### Looking among crystals of three elements for a given minimum direct gap

The question is which of 9 crystals of three elements has a minimum direct gap of 2.747 eV, within 0.200 eV. We calculate the minimum direct gap one candidate at a time, with PBEsol in GPAW. The crystal structures were relaxed beforehand with HSE06.

For every candidate we already have the mean atomic mass, and the table gives it.

```
candidate,structure,mean atomic mass (u)
BaMgF4,Cmc2_1,40
VAuO3,R-3,59
InAsO3,R3m,48
Al2Ga3As5,Imm2,64
AuSbTe,C2/c,149
BePbN2,I-42d,61
SiGeO4,F-43m,27
ZrGeO4,I4_1/a,38
YInS2,R3m,67
```

For crystals of three elements, earlier results suggest that where the mean atomic mass is higher, the minimum direct gap is mostly smaller. That points us toward the next candidate.

1. The search begins with Al2Ga3As5, whose minimum direct gap turns out to be 0.967 eV.
2. That is too low, so we turn to a crystal with a lower mean atomic mass: ZrGeO4, whose mean atomic mass is 38 u. It gives 3.962 eV.
3. A straight line through the last two results puts the target at a mean atomic mass of about 49 u. Of the remaining candidates, InAsO3 comes nearest (48 u), and it gives 2.838 eV.

That matches the target of 2.747 eV, so this crystal is the one sought.